This section searches 12 crystals of space group C2/m for a density of 3.7 g/cm³, with a tolerance of 0.3 g/cm³. We compute the density of one candidate after another with MACE-MPA-0 in MACE. Before any calculation, we have the mean atomic mass of every candidate, as follows.

| candidate | mean atomic mass (u) |
|---|---|
| MnFeNi4Pt2 | 92.0 |
| CaYAgGe | 77.4 |
| Li3V2SbO6 | 28.4 |
| Mn4ZnO8 | 31.8 |
| LiPbIO | 89.3 |
| HfTi2 | 91.4 |
| Ti2V2CN | 37.3 |
| ScAl3N4 | 22.7 |
| Ti2SiGe | 49.1 |
| Ta5WN6 | 97.7 |
| Ti2MoSnS8 | 47.2 |
| Hf2SiGeO8 | 48.8 |

Within crystals of space group C2/m, a crystal with a higher mean atomic mass mostly also has a higher density, according to earlier results. The choice of the next candidate rests on this. For Ti2SiGe, our first candidate, the calculation yields 5.3 g/cm³. The value lies above the target. We therefore choose Ti2V2CN, with a lower mean atomic mass of 37.3 u, and obtain 5.3 g/cm³. Since the result exceeds the target, the next candidate has a lower mean atomic mass. We take ScAl3N4 (22.7 u) and find 3.5 g/cm³. With this crystal the search reaches its goal. It takes three runs in all.